This search looks for the strain along [1-100] under uniaxial stress at which the volume per atom of Te (P3_221) comes to 31.02 Å³, within 0.01 Å³, using PBEsol+D3(BJ) in SIESTA 5.4.2. For this question, the workflow performs runs at -1, -0.5, 0, +0.5 and +1 % and at no intermediate setting.

The first run, at 0 %, gives 30.83 Å³. Because stretching a crystal usually gives it more volume, a result that is too low points to +0.5 % as the next setting. That run gives 30.94 Å³. From a linear estimate on the last two points, the target lies at about +0.86 %. The run at the nearest setting, +1 %, gives 31.02 Å³. After three runs, the setting +1 % gives 31.02 Å³ and so meets the target.